The aim was to find the pressure for which the density of TiTa2NbRu4 (Cmmm) equals 12.04 g/cm³ to within 0.04 g/cm³. To this end, PBE calculations were run with VASP. The accessible settings are restricted to 0, 4, 8 and 16 GPa, and no runs are possible at any other value.

A first calculation was made at 16 GPa, yielding 12.77 g/cm³. A value that is too high has been obtained up to this point. Since pressure raises the density, the setting 8 GPa is selected next, and the result is 12.42 g/cm³.

According to a straight line through the last two runs, the target lies at about -0.7 GPa. The closest setting available, 0 GPa, gave 12.04 g/cm³. The target of 12.04 g/cm³ is thus met within the tolerance, and the search is ended after three runs.